# Finding the share of In replaced by Al that gives InN (wurtzite) a target band gap

Which share of In replaced by Al brings the band gap of InN (wurtzite) to 3.79 eV, within 0.20 eV? The answer is sought with r2SCAN+D3(BJ) in VASP 6.6.1. All structures were taken after a relaxation with r2SCAN. Calculations are available only at the following settings: 25, 50, 87.5 and 100 %.

The search begins at 25 %, with a result of 0.96 eV. The opening run took the outermost setting and fell short of the target. This leaves a single direction open. Moving to 87.5 % gives 3.76 eV. That falls within the tolerance, which ends the search. It took two runs in total.